Dependence of the volume per atom of NaPd3 (I4/mmm) on biaxial strain in the (001) plane

This section determines the biaxial strain in the (001) plane at which the volume per atom of NaPd3 (I4/mmm) reaches 16.512 Å³, within 0.020 Å³. The question is answered by calculations with PET-OMat-S in UPET 0.3.1. Calculations can be performed only at the following settings: 0, +1, +2 and +3 %.

At 0 %, the first run produces a value of 16.220 Å³. It is known that stretching a crystal usually gives it more volume. As the value at this stage is too low, the search proceeds to +1 %, which gives 16.322 Å³. The last two runs, joined by a straight line, indicate the target at roughly +2.9 %. The closest setting that can be used is +3 %, where the result is 16.522 Å³. The value falls within the accepted tolerance, which brings the search to an end after three runs.

For reference, the runs are tabulated below in the order of their execution.

```
strain (%)  volume per atom (Å³)
0                         16.220
1                         16.322
3                         16.522
```